# Finding the share of Te replaced by Se that gives AlAgSiTe4 (I-4) the wanted maximum zone-centre vibration frequency

We look for the share of Te replaced by Se that gives AlAgSiTe4 (I-4) a maximum zone-centre vibration frequency of 403.62 cm⁻¹, within 3.00 cm⁻¹. Each run is a PET-OMAD-S calculation in UPET 0.3.1. The available settings are 0, 25, 50, 75 and 100 %. No other values can be used.

The first run is at 50 %. It gives 386.38 cm⁻¹.

The result is below the target. To find the direction, we run at 75 %. This gives 401.78 cm⁻¹. This lies within the tolerance. The search took two runs.